Finding the biaxial strain in the (001) plane that gives ZnSnAs2 (I-42d) a target minimum direct gap

This search looks for the biaxial strain in the (001) plane that brings the minimum direct gap of ZnSnAs2 (I-42d) to 0.609 eV within 0.007 eV, using the unnamed code with HSE06. Calculations are possible at -1, -0.5, 0, +0.5 and +1 %, and at no other settings.

The first run, at 0 %, gives 0.665 eV. That is too high, and one run does not tell us which way to go, so we try +1 % next. It gives 0.550 eV. The last two results, joined by a straight line, point to about +0.49 %. Running at the nearest available setting, +0.5 %, gives 0.608 eV. That is close enough to 0.609 eV, and the search ends after three runs.